### Adjustment of biaxial strain in the (001) plane to obtain a given volume per atom in BaPd2Sb2 (P4/mmm)

The search described here concerns the biaxial strain in the (001) plane at which the volume per atom of BaPd2Sb2 (P4/mmm) attains 26.433 Å³, allowing a deviation of 0.050 Å³. It relies on calculations with r2SCAN, run in VASP. For this purpose, computations are limited to the values -2, -1, 0, +1 and +2 %.

A first calculation is carried out at +1 % and returns 26.139 Å³. The result so far is too low. The relation that stretching a crystal usually gives it more volume determines the side on which the search continues, and the calculation at +2 % yields 26.432 Å³. This agrees with the target within the tolerance, so no further calculation is required.